For TeSe (P3_221), we look for the biaxial strain in the (0001) plane that brings the mean nearest-neighbour distance to 2.6744 Å, within 0.0008 Å. Each setting is calculated with PBE+D3(BJ), using VASP 6.6.1. The calculations are limited to -1.6, -0.8, 0, +0.8 and +1.6 %, and no other settings are possible.

At 0 % the result is 2.6786 Å. The result lies above the target. To find the direction, a second point is calculated at +1.6 %. It gives 2.6710 Å. A straight line through the last two runs reaches the target at about +0.88 %. The nearest available setting is +0.8 %, which gives 2.6748 Å. This is within the tolerance, so the search stops here.